MgGa2O4 (spinel): finding the right pressure for a target density

Take MgGa2O4 (spinel). Which pressure gives it a density of 4.994 g/cm³, to within 0.010 g/cm³? We'll find out by running GFN1-xTB in tblite. We can't pick any setting we like. We can run at 0, 1.5, 3 and 6 GPa, and only there.

Let's begin at 0 GPa. We get 4.899 g/cm³. So far the value is too low. We know that pressure raises the density. So the next setting is 1.5 GPa. It gives 4.969 g/cm³. We're closer, but not there yet. Keep going, to 3 GPa. That gives 5.035 g/cm³. No setting hits the target. 4.994 g/cm³ falls between the results of 1.5 GPa and 3 GPa, which are neighbours. Both miss the tolerance. 1.5 GPa comes closest, at 4.969 g/cm³. Drawing a line between them, we would hit the target near 2.1 GPa.